The question is which of 8 crystals of space group P-31m reaches a Sommerfeld coefficient of 2.245 mJ/(K²·mol of atoms) to within 0.080 mJ/(K²·mol of atoms). Candidates are calculated one after another with PBEsol+DMFT in w2dynamics. Geometries were taken from a prior relaxation with r2SCAN. The calculations assume a paramagnet at 600 K.

For each candidate, the maximum instantaneous d-shell moment is already available from previous calculations, as follows.

```
candidate,max. instantaneous moment of a d shell (μB)
Nb6CN2,1.7
Mo2Si,1.8
SrPd2O6,1.2
Nb2C,1.7
SrNi2O6,1.3
Ni2Ir7,1.1
Mo2C,1.7
Ti2N,1.6
```

Earlier results for crystals of space group P-31m show that those with a larger maximum instantaneous d-shell moment mostly have a smaller Sommerfeld coefficient. This guides the choice of candidates.

The calculation of Mo2C, as first candidate, yields 1.808 mJ/(K²·mol of atoms).

Since the value lies below the target, Ti2N is chosen for its smaller maximum instantaneous d-shell moment of 1.6 μB. Its result is 2.203 mJ/(K²·mol of atoms).

Ti2N meets the target of 2.245 mJ/(K²·mol of atoms) with 2.203 mJ/(K²·mol of atoms), after two runs.